We are looking for a crystal with a substitution energy of 2.4 eV, within 0.1 eV, among 13 lead-doped crystals that contain sulfur. The substitution energy of each candidate is calculated with MACE-MPA-0+D3(BJ) in MACE, one by one. From previous calculations, the candidates have these values of change in volume per atom:

| candidate | crystal structure | defect | change in volume (%) |
|---|---|---|---|
| AlAgS2 | I-42d | Pb-doped, cell of 32 atoms | 3.3 |
| Sb2AsS2 | C2/m | Pb-doped, cell of 30 atoms | 1.7 |
| LiGaS2 | R3m | Pb-doped, cell of 28 atoms | 4.8 |
| Hf2SnSe3S3 | P3m1 | Pb-doped, cell of 36 atoms | 0.6 |
| Sb2SeSI2 | P2_1/m | Pb-doped, cell of 24 atoms | -0.1 |
| GaInSeS | P3m1 | Pb-doped, cell of 32 atoms | 1.5 |
| Al4Se3S | P3m1 | Pb-doped, +3% biaxial strain in the (0001) plane, cell of 32 atoms | 1.2 |
| BiSI | Pnma | Pb-doped, cell of 24 atoms | 0.2 |
| Sb2S3 | C2/m | Pb-doped, cell of 30 atoms | -1.5 |
| GaIn3S4 | P3m1 | Pb-doped, cell of 32 atoms | 0.6 |
| Sb2TeSeS | P2/m | Pb-doped, cell of 40 atoms | 0.8 |
| Ga3InSe2S2 | P3m1 | Pb-doped, cell of 32 atoms | 0.0 |
| GaIn3Se3S | P3m1 | Pb-doped, +3% biaxial strain in the (0001) plane, cell of 32 atoms | 0.1 |

Among lead-doped crystals that contain sulfur, a larger change in volume per atom has mostly gone together with a higher substitution energy in earlier results. That helps decide which candidate to try. We start with Pb-doped Sb2TeSeS, which comes out at -0.5 eV. The result is below the target, so we turn to a crystal with a larger change in volume per atom, namely Pb-doped LiGaS2 (4.8 %), which gives 2.4 eV. That matches the target of 2.4 eV, so this crystal is the one the search was after.